### A search among films that contain aluminium for a given ionisation energy

Goal: find, among 11 films that contain aluminium, a crystal whose ionisation energy is within 0.030 eV of 5.610 eV. The ionisation energy of each candidate is calculated separately with PBE+D3 in SIESTA. The structures had been relaxed with PBEsol before these calculations.

For each candidate, the band gap is known from earlier calculations:

| candidate | crystal structure | film | band gap (eV) |
|---|---|---|---|
| GaAlN2(100) | Pmn2_1 | 9.4 Å | 2.53 |
| Al2In3As5(100) | Imm2 | 8.4 Å | 1.25 |
| AlGa2P3(100) | I-4m2 | 3.9 Å | 2.04 |
| Al2Ga3As5(010) | Cm | 8.1 Å | 1.10 |
| Al2Ga2InP5(100) | Imm2 | 7.8 Å | 1.11 |
| Al3AsP2(11-20) | P3m1 | 3.9 Å | 2.16 |
| Al2O3(001) | C2/m | 10.9 Å | 2.80 |
| InAlN2(11-20) | P3m1 | 9.9 Å | 1.14 |
| AlSb(110) | zinc blende | 13.1 Å | 0.64 |
| AlN(10-10) | wurtzite | 8.1 Å | 2.66 |
| AlGa2AsP2(11-20) | P3m1 | 3.9 Å | 1.91 |

The search draws on a trend seen earlier for films that contain aluminium: a larger band gap mostly comes with a higher ionisation energy.

First, GaAlN2(100) is calculated. Its ionisation energy is 5.785 eV. Too high. Next is Al3AsP2(11-20), whose band gap is smaller at 2.16 eV. Result: 5.719 eV. To bring the value down, AlGa2P3(100) is chosen for its smaller band gap of 2.04 eV. It yields 5.623 eV. With this result the crystal in question is found, after three runs.